### Selection of a crystal of prescribed shear modulus from crystals of three elements

We search 16 crystals of three elements for one with a shear modulus of 114.78 GPa within 4.00 GPa, calculating shear modulus with SevenNet-0 in SevenNet for one candidate at a time.

From earlier calculations, the candidates have the following mean nearest-neighbour distances:

\begin{tabular}{lrr}
\hline
candidate & structure & mean nearest-neighbour distance (Å) \\
\hline
Ti3NbO8 & C222 & 1.97 \\
Cd2AsCl & P3m1 & 2.65 \\
CdGeSe2 & P4/mmm & 2.85 \\
In3Ag5O4 & C2/m & 2.31 \\
Pb2ClF3 & R3m & 2.56 \\
Nb2CN & P4/mmm & 2.24 \\
AlC2N & P222\_1 & 1.68 \\
Si5SnC6 & P3m1 & 1.92 \\
TiSiO4 & Cmmm & 1.83 \\
V6GeSn & Pm-3 & 2.40 \\
LiTaO2 & P6\_3/mmc & 2.14 \\
Si4GeC5 & R3m & 1.90 \\
CdSiAs2 & I-42d & 2.47 \\
HfTiIr6 & Fm-3m & 2.78 \\
Ge4Te3Se & Pm-3m & 2.97 \\
Li5In3O4 & C2/m & 2.03 \\
\hline
\end{tabular}

Earlier results for crystals of three elements show that a larger mean nearest-neighbour distance mostly accompanies a lower shear modulus. This trend guides the choice of candidates.

The search starts with Ge4Te3Se: 36.31 GPa. The last value lies below the target. Moving to a smaller mean nearest-neighbour distance, Nb2CN (2.24 Å) is calculated, and 117.15 GPa is obtained. The crystal therefore matches the target of 114.78 GPa within tolerance, after two runs.